The task is to locate the strain along [100] under uniaxial stress for which the density of Cd2Pb8Te5S5 (Cm) equals 7.03 g/cm³, with a tolerance of 0.01 g/cm³. All runs use PBE in VASP. Because the runs were restricted to -2, -1, 0, +1 and +2 %, intermediate settings are not considered here.

For the first run, at 0 %, the value obtained is 7.13 g/cm³. Given that stretching a crystal usually lowers its density, and that the present value is too high, the setting +1 % follows. Its result is 7.08 g/cm³.

The last two runs, joined by a straight line, point to roughly +2.0 %. Since +2 % is the nearest setting available, it is calculated next and gives 7.03 g/cm³. Since the target of 7.03 g/cm³ is met within the tolerance, the search stops here.